## Crystals of three elements: a search on effective electron mass

Which of 14 crystals of three elements gives an effective electron mass of 0.31 mₑ? We accept results within 0.02 mₑ. Calculations use PBE in FLEUR MaX-R8.1, one candidate at a time. All calculations start from structures relaxed with PBEsol. Earlier calculations give the band gap of each candidate. The table below lists them.

| candidate | band gap (eV) |
|---|---|
| CaIF (P4/nmm) | 4.1 |
| KBeSb (P6_3/mmc) | 0.8 |
| MgPb2Br6 (P-31m) | 2.2 |
| CaPbS2 (R-3m) | 1.7 |
| YAlN2 (R-3m) | 0.7 |
| LuYO3 (P3m1) | 4.3 |
| ZrSnO3 (P4mm) | 1.4 |
| KBiS2 (R-3m) | 1.5 |
| AlBN2 (Pmc2_1) | 4.1 |
| Li4SO (P-43m) | 2.8 |
| CsGeCl3 (cubic perovskite) | 0.7 |
| NaCrSe2 (R-3m) | 0.9 |
| Cd3Se2S (I-4m2) | 0.7 |
| CsInO2 (P6_3/mmc) | 2.2 |

The choice is guided by earlier results for crystals of three elements. They show that a larger band gap mostly comes with a larger effective electron mass.

1. The search begins with ZrSnO3, which gives 0.34 mₑ.
2. Too high. We move to a smaller band gap and try NaCrSe2 (0.9 eV). The result is 0.39 mₑ.
3. With NaCrSe2, the value moved away from the target. This shows that the band gap is only a rough guide. Since the value is too high, we look for a smaller band gap. YAlN2 has 0.7 eV. It gives 0.32 mₑ.

This is the crystal the search was after. It took three runs to find it.